The share of S replaced by Se at which CdS (rock salt) attains a chosen lattice parameter a

We ask at which share of S replaced by Se the lattice parameter a of CdS (rock salt) reaches 5.5693 Å, within 0.0100 Å, and answer this with MACE-MPA-0 calculations in MACE. Runs are available at 0, 25, 50, 75 and 100 % and at no other settings.

At 75 %, the starting point, the result is 5.6876 Å. The result is above the target, but from one run the direction to take is unclear. A run at 25 % gives 5.5682 Å. The result falls within the tolerance, so this setting is the one we keep. By interpolation between the runs, the setting for exactly 5.5693 Å is about 25.5 %.